Mean nearest-neighbour distance across crystals that contain barium and the search for a target value

Which of these 12 crystals that contain barium has a mean nearest-neighbour distance of 3.3407 Å, within 0.0500 Å? To find out, I calculate the mean nearest-neighbour distance for one candidate at a time with r2SCAN in the unnamed code.

For every candidate the mean atomic mass is already available, as shown in the following table.

| candidate | structure | mean atomic mass (u) |
|---|---|---|
| Ba2SrFe3O9 | P-3m1 | 44.92 |
| Ba2ZrRuO6 | P4/mmm | 56.29 |
| Ba2RuPbO6 | P4/mmm | 67.89 |
| Ba3Bi2O6 | I4/mmm | 84.18 |
| Ba5Br8Cl2 | P4/n | 93.12 |
| BaSnO3 | R-3c | 60.81 |
| BaSn5 | P6/mmm | 121.81 |
| BaSc2SnO6 | R32 | 44.19 |
| Ba2AlOsS6 | Fm-3m | 68.42 |
| Ba2Cu2O3 | C2/m | 64.25 |
| Ba2LaSbO6 | C2/m | 63.13 |
| Ba2ZrO4 | I4/mmm | 61.41 |

What helps here is that, for crystals that contain barium, earlier results show a higher mean atomic mass mostly going with a larger mean nearest-neighbour distance. I picked candidates on that basis.

I started with Ba3Bi2O6, which gave 2.3171 Å.

The value is too low, so the next choice was BaSn5, whose mean atomic mass is higher at 121.81 u. It came out at 3.3069 Å.

Since that is close enough to 3.3407 Å, this crystal is the one the search was meant to find, and the search ends after two runs.